### Searching among crystals of space group P3 that contain nitrogen for a chosen formation energy

Our question is which of 11 crystals of space group P3 that contain nitrogen has a formation energy of -1.02 eV/atom, allowing a tolerance of 0.02 eV/atom. We calculate the formation energy with PBEsol in Quantum ESPRESSO, one candidate after another.

We can draw on earlier calculations here, since they give the mean nearest-neighbour distance of every candidate. The table that follows summarizes them.

```
candidate    mean nearest-neighbour distance (Å)
Ta4NbVN6                                   2.062
Ta3WMo2N6                                  2.049
Ta3W2MoN6                                  2.054
Ta2VN3                                     2.017
Sc2AlGa3PN5                                1.993
Ta2WN3                                     2.053
AlGa4InN6                                  1.938
Ta2Nb3VN6                                  2.059
Ta2RuN3                                    2.052
TaNbVN3                                    2.014
Ta2NbN3                                    2.075
```

To choose among the candidates, we rely on earlier results for crystals of space group P3 that contain nitrogen. In those, a larger mean nearest-neighbour distance has mostly been accompanied by a lower formation energy. To get started, we calculate Ta2RuN3 and obtain -0.75 eV/atom. This is too high, so we next try a crystal with a larger mean nearest-neighbour distance: Ta2NbN3, whose mean nearest-neighbour distance is 2.075 Å. It gives -1.37 eV/atom. Estimate by straight line: mean nearest-neighbour distance ≈ 2.062 Å. Next Ta4NbVN6 (2.062 Å): -1.33 eV/atom. Since the result is too low, the next candidate should have a smaller mean nearest-neighbour distance. Ta2WN3, at 2.053 Å, gives -1.02 eV/atom. This crystal therefore meets the target of -1.02 eV/atom within the tolerance, and the search stops after four runs.